Hg4Te3Se (R3m): adjusting biaxial strain in the (0001) plane to reach a given density

At what biaxial strain in the (0001) plane does Hg4Te3Se (R3m) have a density of 8.204 g/cm³, to within 0.030 g/cm³? I find out with calculations in SIESTA, using PBEsol. Calculations can be done at -4.5, -3, -1.5 and 0 % and at no other settings.

At 0 % the result is 7.863 g/cm³. The value so far is too low. Since stretching a crystal usually lowers its density, I move to −1.5 %, which gives 7.984 g/cm³. On a straight line through the last two runs the target lies at about −4.2 %, so I go to −4.5 %, the nearest setting on offer. It gives 8.267 g/cm³. The results at −4.5 % and −1.5 % fall on either side of the target. A run at −3 %, in between, gives 8.122 g/cm³. No available setting meets the target. The neighbouring settings −4.5 % and −3 % give results on either side of 8.204 g/cm³, and neither is close enough. I report −4.5 % as the closest, with 8.267 g/cm³, and estimate by linear interpolation that the target would be reached at about −3.8 %.